Using optB88-vdW in SIESTA, I searched for the strain along [100] under uniaxial stress that gives SiGeO4 (C2) a band gap of 3.91 eV, within 0.03 eV. The calculations start from structures previously relaxed with PBE. Runs were possible only at -1.2, 0, +1.2 and +2.4 %, so the answer is limited to these settings.

The run at +1.2 % comes first and gives 3.99 eV. The value is too high. With only one run the direction is unknown, so I try 0 % next, which gives 4.10 eV. A straight line through the last two runs reaches the target at about +2.1 %. The nearest available setting is +2.4 %, which gives 3.85 eV. No setting meets the tolerance. The target of 3.91 eV lies between the results for +1.2 % and +2.4 %, which are neighbours, but neither is close enough. The closest is +2.4 % with 3.85 eV, and a straight line between the two results reaches the target at about +1.9 %.

The table below lists all runs described above, in the order I made them.

```json
[
  {"strain (%)": 1.2, "band gap (eV)": 3.99},
  {"strain (%)": 0, "band gap (eV)": 4.10},
  {"strain (%)": 2.4, "band gap (eV)": 3.85}
]
```